Sought here is the biaxial strain in the (0001) plane that gives MoS2 (P6_3/mmc) a volume per atom of 17.37 Å³ within 0.08 Å³. The values come from MACE-MPA-0+D3(BJ) in MACE 0.3.16. Runs are possible only at -3, -1.5, 0, +1.5 and +3 %.

At 0 %, the first run gives 17.76 Å³. It is known that stretching a crystal usually gives it more volume. With the current value too high, that points to −3 %, and the run there gives 16.97 Å³. Following a straight line through the last two runs leads to about −1.5 %. At −1.5 %, nearest to that, the result is 17.35 Å³. This falls within the tolerance, so the search for 17.37 Å³ ends with three runs.